A prescribed electron affinity for ZrHfS4 (single layer) and the biaxial strain in its plane required to reach it

The aim is to find the biaxial strain in its plane that brings the electron affinity of ZrHfS4 (single layer) to 5.59 eV, within 0.01 eV. This is done by a sequence of calculations with LDA in Quantum ESPRESSO 7.5. The settings open to calculation are restricted to -2, -1, 0, +1 and +2 %.

A value of 5.49 eV results from the first run, at 0 %. Because the value is too low and the direction of the required change is not yet known, a second calculation is performed at -1 %. The result is 5.54 eV. A linear estimate from the last two runs places the target at about -2.0 %. The run is therefore made at -2 %, the nearest available setting, and yields 5.59 eV. Since this falls within the tolerance, the search is complete, three runs having been made.